Tuning the minimum direct gap of SiO2 (P4_2/mnm) by strain along [001] under uniaxial stress

Problem: find the strain along [001] under uniaxial stress for which the minimum direct gap of SiO2 (P4_2/mnm) equals 5.430 eV within a tolerance of 0.020 eV. Calculations use PBE+D4 in the unnamed plane-wave code. Consider only -1, 0, +1 and +2 %, since runs at any other setting are not possible here.

We begin at +2 % and obtain 5.048 eV.

At the outermost setting the value is too low. The remaining candidates all lie on one side, and the next is +1 %. This run gives 5.178 eV.

From the last two runs, a linear estimate gives −0.9 %. The run at the nearest setting, −1 %, yields 5.440 eV.

The value is accepted. In total, three runs were made.